# Setting pressure to reach a chosen minimum optical phonon frequency in Zn4SeS3 (P-43m)

For Zn4SeS3 (P-43m), the question is which pressure yields a minimum optical phonon frequency of 42.9 cm⁻¹, within 2.0 cm⁻¹. The answer is sought through PBEsol calculations performed with VASP 6.6.1. Results can be obtained at 0, 5, 10 and 15 GPa. Intermediate or additional settings are not available.

The first run, at 0 GPa, gives 83.5 cm⁻¹. An extreme setting was used for the first run, and the resulting value exceeded the target. The remaining settings all lie on one side of it. Of these, 5 GPa came next and gave 74.4 cm⁻¹. The direction was correct, though the step was too small. At 15 GPa, further on, the value is 43.4 cm⁻¹. The value is sufficiently close to the target of 42.9 cm⁻¹, and the search is complete after three runs.